**Finding the pressure that gives TiN (rock salt) a chosen elastic constant C11**

Aim of this experiment: find the pressure that brings the elastic constant C11 of TiN (rock salt) to 676.7 GPa (tolerance 5.0 GPa). Method: PBEsol, as implemented in Quantum ESPRESSO. The runs can only be carried out at the following settings: 0, 2.5, 5, 7.5 and 10 GPa.

We start at 0 GPa and obtain 651.3 GPa. We started at the edge of the range of settings, and the value obtained there falls short of the target. This leaves only one side open. The second step therefore takes 5 GPa, and the calculation returns 700.3 GPa.

A straight line through the last two runs reaches the target at about 2.6 GPa. The nearest available setting is 2.5 GPa, which gives 675.7 GPa. This lies within the tolerance around the target of 676.7 GPa, so the search ends after three runs.